Matching a target elastic constant C44 within crystals of space group I-42d that contain nitrogen

I looked for a crystal among 10 crystals of space group I-42d that contain nitrogen whose elastic constant C44 is 106 GPa, allowing 4 GPa either way, using PET-OMAD-S in UPET on one candidate at a time. Below is the formation energy of each candidate, taken from earlier calculations.

| candidate | formation energy (eV/atom) |
|---|---|
| CuAsN2 | 0.40 |
| InBN2 | −0.39 |
| GaAlN2 | −1.04 |
| GaInN2 | −0.29 |
| ScInN2 | −0.87 |
| MgGeN2 | −0.69 |
| CuPN2 | −0.29 |
| InAlN2 | −0.73 |
| CdCN2 | 0.08 |
| CuSbN2 | 0.49 |

The choice is guided by earlier results for crystals of space group I-42d that contain nitrogen, where a higher formation energy has mostly come with a lower elastic constant C44.

I start with MgGeN2, which gives 130 GPa. To bring the value down I go to a higher formation energy: GaInN2 at −0.29 eV/atom gives 103 GPa. So this is the one, found after two runs.